The target is a lattice parameter a of 3.8955 Å for SrTiO3 (cubic perovskite), with a tolerance of 0.0010 Å. We vary the pressure and calculate each setting with PBEsol in VASP. Only the settings 0, 1.5, 3 and 4.5 GPa can be computed, and the search is restricted to these values.

A first run at 3 GPa yields 3.8756 Å.

The result so far is too low, and pressure usually shortens the lattice parameters. On that basis the search continues with 0 GPa, which returns 3.8959 Å.

The result lies within the tolerance, which completes the search after two runs.